Task: find which of 12 crystals that contain copper has a minimum direct gap of 0.86 eV, within 0.08 eV. The minimum direct gap is calculated for one candidate at a time, with r2SCAN+D4 in VASP 6.6.1. Structures were not relaxed in these runs. They had been relaxed earlier with PBEsol. The table lists the known mean atomic mass of each candidate.

| candidate | mean atomic mass (u) |
|---|---|
| Cu3AuO2 (R-3m) | 69.9 |
| KCu3O2 (R-3m) | 43.6 |
| Cu4SiCS6 (C2) | 40.6 |
| Cu2AgBr3 (I-4m2) | 79.1 |
| NaCu3O2 (R-3m) | 40.9 |
| Na6LiCuS4 (C2/m) | 28.1 |
| BaCu2S2 (I4/mmm) | 65.7 |
| Cu3AgO2 (R-3m) | 55.1 |
| CuSbSeO (R3m) | 70.1 |
| AlGaCu2O4 (P-3m1) | 36.0 |
| CuCl (wurtzite) | 49.5 |
| LiCu3O2 (R-3m) | 38.3 |

For crystals that contain copper, earlier results show a trend: those with a higher mean atomic mass mostly have a smaller minimum direct gap. The search uses this.

CuCl is calculated first and gives 1.05 eV. Too high. We choose Cu3AgO2, with a higher mean atomic mass of 55.1 u. It gives 1.00 eV. The last two results, on a straight line, point to a mean atomic mass of about 70.8 u. CuSbSeO (70.1 u) is nearest and gives 1.19 eV. The run on CuSbSeO did not follow the mean atomic mass trend. The result moved away from the target. The search goes on. Since the value is too high, the search moves to a higher mean atomic mass. The choice is Cu2AgBr3 (79.1 u), which gives 0.79 eV. At 0.79 eV, Cu2AgBr3 is close enough to 0.86 eV. The search ends after four runs.